The task was to find the pressure that brought the lattice parameter a of ZrHf4N5 (R-3m) to 3.190 Å, within 0.002 Å. Calculations were done with PET-OMat-S in UPET 0.3.1. The available runs covered 0, 3, 6 and 9 GPa and no other settings.

Starting at 0 GPa, we obtained 3.214 Å.

The value was too high. Since pressure usually shortens the lattice parameters, the next run used 6 GPa, which gave 3.189 Å.

This was within the tolerance, and the search ended after two runs.